Tuning the maximum zone-centre phonon frequency without LO shift of NiBi (NiAs type) by strain along [0001] under uniaxial stress

The aim is to find the strain along [0001] under uniaxial stress at which the maximum zone-centre phonon frequency without LO shift of NiBi (NiAs type) reaches 202 cm⁻¹, within 2 cm⁻¹. This is determined by calculations with PET-OMAD-S in UPET 0.3.1. The setting can take only the values -2, -1, 0, +1 and +2 %, and no others are available for calculation.

The search begins at 0 %, where the result is 210 cm⁻¹. This value is too high, and a single run does not show which way to go. A second run is therefore made at -1 %, giving 220 cm⁻¹. A linear estimate from the last two runs places the target near +0.8 %. The closest available setting is +1 %, which gives 201 cm⁻¹. As this is within the tolerance of the target value, no further runs were made. The search required three runs.